On the pressure required for a given lattice parameter a of MnCrSe2 (P-3m1)

At which pressure does the lattice parameter a of MnCrSe2 (P-3m1) come to 3.763 Å, within 0.008 Å? Calculations with PBE, carried out in GPAW 26.7.0, are used to answer this. The settings for which runs can be made are limited to 0, 2.5, 5 and 10 GPa. Values between or beyond these cannot be calculated.

A first run is made at 0 GPa. It gives 3.802 Å. It is known that pressure usually shortens the lattice parameters. As the value so far is too high, the next setting lies on the side this indicates, and the run at 2.5 GPa gives 3.758 Å.

This result is acceptable within the tolerance, which ends the search. By interpolation between the runs, a value of exactly 3.763 Å corresponds to about 2.22 GPa.